# Searching crystals of two elements for a given elastic constant C13

Out of 11 crystals of two elements, we want the one with an elastic constant C13 of 89 GPa, within 5 GPa. Candidates are calculated in turn with PET-MAD-S 1.6, using UPET 0.3.1. Earlier calculations give the volume per atom of each candidate. The table below lists them.

| candidate | structure | volume per atom (Å³) |
|---|---|---|
| ZnPt | P4/mmm | 14.2 |
| TiAl5 | P-3m1 | 16.2 |
| Na2Ga3 | I4/mmm | 23.0 |
| Zr5As4 | P6_3/mcm | 19.0 |
| Nb2Mo3 | I4/mmm | 16.6 |
| NaIn2 | P6_3/mmc | 26.2 |
| Zr2Ta | P3m1 | 21.1 |
| SrLa | WC type | 42.6 |
| NbPd | P4/nmm | 16.6 |
| Ag3Au2 | R-3m | 17.5 |
| Al6Ru | R-3 | 14.6 |

For crystals of two elements, earlier results point to a pattern: when the volume per atom is larger, the elastic constant C13 is mostly lower. We choose candidates with that in mind.

First up is SrLa, which gives 4 GPa.

Since that is too low, we choose NaIn2, with a smaller volume per atom of 26.2 Å³, and obtain 19 GPa.

Too low, which points to a smaller volume per atom. ZnPt, at 14.2 Å³, gives 162 GPa.

A straight line through the last two results puts the target at a volume per atom of about 20.3 Å³. The nearest remaining candidate is Zr2Ta, at 21.1 Å³, and it gives 74 GPa.

The linear estimate from the last two results is a volume per atom of about 19.9 Å³. Of those left, Zr5As4 is nearest at 19.0 Å³: 88 GPa.

That is close enough to 89 GPa. This crystal is the answer, and the search took five runs.